### Volume per atom search among crystals that contain lanthanum

Search among 13 crystals that contain lanthanum for a volume per atom of 11.7 Å³ (tolerance 0.7 Å³). Each candidate run separately, WC in SIESTA. Table of candidates with mean atomic mass, known in advance:

```
candidate,structure,mean atomic mass (u)
LaClO,P4/nmm,63.5
LaSc3N,Pm-3m,57.6
CsLaCl4,R-3m,68.9
NaLaO2,R-3m,48.5
LaSn2Pb,P4/mmm,145.9
LaSnPb2,P4/mmm,168.0
La3VO6,P-62m,56.4
KLaSn2O6,P4/mmm,51.1
La3TiAl2O9,Cmmm,44.2
La2CuO4,I4/mmm,57.9
La6TiVO12,P-62m,56.2
La2LuYO6,P3m1,63.8
La2TiRuO6,P4/mmm,52.3
```

Previous results for crystals that contain lanthanum: higher mean atomic mass, mostly larger volume per atom. Used to order the candidates.

Start with LaSn2Pb: 27.9 Å³. Above target. The next candidate, KLaSn2O6, has a lower mean atomic mass of 51.1 u and returns 13.8 Å³. Too high, so the search moves to a lower mean atomic mass. La3TiAl2O9, with 44.2 u, gives 11.3 Å³. This is the crystal sought. Search closed.